The target is a mean nearest-neighbour distance of 1.794 Å for SiC (P3m1), within 0.001 Å, and the setting to be found is the biaxial strain in the (0001) plane. All runs use PET-OMat-S in UPET 0.3.1. Only the settings -1.5, -0.75, 0, +0.75 and +1.5 % can be used for the calculations.

Starting at 0 %, the calculation gives 1.800 Å. With the result too high, the choice of the next setting follows from the fact that stretching a crystal usually moves its atoms apart. Running -0.75 % gives 1.794 Å. That is within the accepted range of the target, so the search finishes here.